Among 13 crystals that contain potassium, the search looks for a density of 5.12 g/cm³, allowing 0.10 g/cm³. Each candidate is calculated separately with r2SCAN in the unnamed plane-wave code. Known beforehand for all candidates is the mean atomic mass, given here:

```
candidate         structure  mean atomic mass (u)
KTaO3      cubic perovskite                  53.6
KAlO2              P4_12_12                  24.5
KNbO3                  P4mm                  36.0
KGdTe2                 R-3m                 112.9
KDyTe2                 R-3m                 114.2
K2TaNbO6                R3m                  44.8
RbKNb2O6               I4mm                  40.6
K2TaNbO6                 Cm                  44.8
KLuTe2                 R-3m                 117.3
KNbO3                   R3m                  36.0
K2TaNbO6             P4/mmm                  44.8
K2TaNbO6              Fm-3m                  44.8
KInP2S7                  C2                  40.0
```

Previous results on crystals that contain potassium indicate that the density is mostly higher when the mean atomic mass is higher. This trend directs the search.

The calculation for K2TaNbO6 (Cm) comes first and yields 5.79 g/cm³. This is too high, so the next candidate has a lower mean atomic mass: KAlO2, with 24.5 u. It gives 2.79 g/cm³. By a linear estimate, the target corresponds to a mean atomic mass of about 40.3 u. Among the remaining crystals, KInP2S7 at 40.0 u is closest. It gives 2.58 g/cm³. With KInP2S7, the value moved away from the target instead of toward it. The mean atomic mass is only a rough guide. The search proceeds. Since the value is below the target, the search moves to a higher mean atomic mass. RbKNb2O6, at 40.6 u, yields 5.05 g/cm³. The search ends with this crystal.